Search for a target minimum direct gap among crystals that contain beryllium

The aim is to find, among 8 crystals that contain beryllium, a crystal whose minimum direct gap equals 4.583 eV to within 0.080 eV. Candidates are evaluated successively by LDA calculations with the unnamed code. The formation energy of each candidate, known from earlier calculations, is listed below.

| candidate | structure | formation energy (eV/atom) |
|---|---|---|
| Be2Cd2HgTe5 | R3m | -0.2274 |
| MgZn3Be2Se6 | P31m | -0.7927 |
| Zn3BeCd4Te8 | Pm | -0.3387 |
| Zn3BeCd4O8 | Pm | -1.5098 |
| Be5CdO6 | Cm | -2.6234 |
| Zn3BeCd4Se8 | Pm | -0.5820 |
| ZnBe5O6 | Cm | -2.7800 |
| Zn3BeCd4S8 | Pm | -0.7850 |

The choice of the next candidate is informed by earlier results for crystals that contain beryllium, in which the minimum direct gap tends to be smaller where the formation energy is higher.

Calculation of the minimum direct gap of MgZn3Be2Se6, the first candidate, gives 2.064 eV. The value lies below the target. The next candidate, Be5CdO6, has a lower formation energy of -2.6234 eV/atom and gives 2.551 eV. This result is too low, so a crystal with a lower formation energy is chosen next: ZnBe5O6, with a formation energy of -2.7800 eV/atom. It gives 4.594 eV. With this result, the desired crystal has been found after three runs in total.